**Tuning the mean nearest-neighbour distance of InP (rock salt) by share of In replaced by Ga**

The question is at which share of In replaced by Ga the mean nearest-neighbour distance of InP (rock salt) reaches 2.6994 Å, within 0.0090 Å. We answer it with HSE06 calculations in the unnamed plane-wave code. In this protocol, the allowed settings are fixed to 0, 25, 50, 75 and 100 %. Intermediate settings cannot be run.

Run 1 is made at 100 %. Result: 2.5581 Å. We started at the edge of the range of settings, and the value obtained there falls short of the target. This leaves only one side open. The second step therefore takes 75 %, and the calculation returns 2.6127 Å.

A straight line through the last two runs reaches the target at about 35 %. The nearest available setting is 25 %, which gives 2.7028 Å. Since this value is within the tolerance, we stop here, after three runs.